### Matching a set electron affinity for CdS (wurtzite) by varying the thickness of a film with (11-20) faces

To find the thickness of a film with (11-20) faces giving CdS (wurtzite) an electron affinity of 4.16 eV (tolerance 0.03 eV), a series of PBE+D3 calculations was carried out in PySCF. The crystal structures were relaxed beforehand with PBEsol. Runs can be carried out at 4.1, 6.2, 8.3 and 10.3 Å, and nowhere in between.

At 4.1 Å, the first calculation gives 3.60 eV. A value below the target from the first run, taken at an end of the range, leaves only one direction open. Next in that direction is 8.3 Å, with a result of 4.08 eV. The last step went the right way but not far enough, so the next run is at 10.3 Å. It gives 4.15 eV. As this is within the tolerance around the target, the search ends.

Below is the full set of runs, listed in the order performed.

| thickness (Å) | electron affinity (eV) |
|---|---|
| 4.1 | 3.60 |
| 8.3 | 4.08 |
| 10.3 | 4.15 |